Which of the nitrogen-doped crystals has the wanted maximum gap near the Fermi level

The task is to find, among 13 nitrogen-doped crystals, one with a maximum gap near the Fermi level of 1.97 eV, give or take 0.09 eV. Each candidate is calculated in turn with r2SCAN in the unnamed code.

The change in volume per atom of every candidate is known from previous calculations. Here they are.

```
candidate   crystal structure                     defect  change in volume (%)
ZnWO4                    P2/c  N-doped, cell of 24 atoms                   0.9
Al4SnO8                  C2/m  N-doped, cell of 39 atoms                   0.7
Zn4SiSnO8               F-43m  N-doped, cell of 56 atoms                   0.1
NbAlO4                   Pbcn  N-doped, cell of 48 atoms                   0.5
HfSi4C5                   I-4  N-doped, cell of 40 atoms                  −0.6
CoSO4                    Cmcm  N-doped, cell of 36 atoms                  −0.5
MnIn2O4                spinel  N-doped, cell of 28 atoms                  −0.8
SiC                    P6_3mc  N-doped, cell of 48 atoms                  −0.4
MgGeSnO5                 Amm2  N-doped, cell of 48 atoms                   1.0
WMoO6                    P4mm  N-doped, cell of 32 atoms                   0.3
RbCOF3                 P2_1/c  N-doped, cell of 24 atoms                   1.5
MgCr2O4              I4_1/amd  N-doped, cell of 28 atoms                  −0.1
In5AgSe4S4              P-42m  N-doped, cell of 28 atoms                  −2.4
```

Among nitrogen-doped crystals, a larger change in volume per atom usually goes with a larger maximum gap near the Fermi level. The search uses this as a guide. Starting with N-doped RbCOF3, we get 3.61 eV. That is too high, so the next candidate should have a smaller change in volume per atom. The choice is N-doped MgCr2O4, whose change in volume per atom is −0.1 %. It gives 1.67 eV. The last two results define a straight line. It reaches the target at a change in volume per atom of roughly 0.1 %. N-doped Zn4SiSnO8, at 0.1 %, is the nearest candidate left, and it gives 1.37 eV. The guide misleads here. The result for N-doped Zn4SiSnO8 moved away from the target, showing that the change in volume per atom is not everything. We keep going. Since the value is too low, the search moves to a larger change in volume per atom and takes N-doped ZnWO4 (0.9 %), which yields 1.82 eV. A straight line through the last two results puts the target at a change in volume per atom of about 1.2 %. Of the candidates left, N-doped MgGeSnO5 comes nearest, at 1.0 %. It gives 2.01 eV. It lies within the tolerance, so this is the crystal that was sought. The search took five runs.